### Finding the pressure that gives BaNa4N2 (I4_1/amd) a chosen lattice parameter a

At which pressure does the lattice parameter a of BaNa4N2 (I4_1/amd) reach 4.3874 Å, within 0.0090 Å? Calculations with PW91 in SIESTA answer this. The choice is limited to 0, 2, 4 and 6 GPa, since runs are possible only there.

The first result, at 2 GPa, is 4.4972 Å.

4 GPa comes next and gives 4.4390 Å. It was chosen because the value so far is too high and pressure usually shortens the lattice parameters.

A linear estimate from the last two runs puts the target near 5.8 GPa. The closest available setting is 6 GPa, which gives 4.3882 Å.

This is within the tolerance, so the search ends after three runs.